A screen of crystals of space group P3m1 for a chosen minimum optical phonon frequency

We sought, among 12 crystals of space group P3m1, one with a minimum optical phonon frequency of 36.1 cm⁻¹, within 4.0 cm⁻¹. The minimum optical phonon frequency was calculated for one candidate at a time, using PET-OMat-S in UPET.

Below, the candidates are listed together with their bulk modulus, taken from earlier calculations.

| candidate | bulk modulus (GPa) |
|---|---|
| HfWSi | 151 |
| Mg6TeS5 | 50 |
| Mg4SiGeO8 | 108 |
| Si5Sn3 | 57 |
| AlIn2Sb2N | 46 |
| AlB2PN2 | 195 |
| In3NiCu | 75 |
| V3WSi2C2 | 208 |
| Ni4Cu5Sn3 | 136 |
| NiPdTeSe | 101 |
| EuSiN2 | 114 |
| VMoP2 | 185 |

Earlier results for crystals of space group P3m1 show that those with a higher bulk modulus mostly have a higher minimum optical phonon frequency, and this trend guided the choice of candidates.

For AlIn2Sb2N, the first candidate, the calculated minimum optical phonon frequency is 25.8 cm⁻¹. The result falls short of the target. Moving to a higher bulk modulus, we calculated Si5Sn3 (57 GPa) and obtained 35.0 cm⁻¹. Since its value matches the target of 36.1 cm⁻¹ within the tolerance, this crystal is the one that was looked for.